### Search over pressure for a target lattice parameter a in Ga3B2SbAs3N3 (P31m)

For Ga3B2SbAs3N3 (P31m), the pressure is adjusted until the lattice parameter a comes to 6.0274 Å, within 0.0050 Å. The lattice parameter a is calculated with PET-OMat-S in UPET. Runs are available only at 0, 1.5, 3 and 4.5 GPa.

At 1.5 GPa, the first run gives 6.0553 Å. The last result was too high. The next setting was chosen on the side indicated by a known effect. That effect is that pressure usually shortens the lattice parameters. With 4.5 GPa, the value is 5.9959 Å. From a straight line through the last two runs, the target lies at about 2.9 GPa. At 3 GPa, the nearest setting, the result is 6.0244 Å. This is within the tolerance of the target, so the search stops.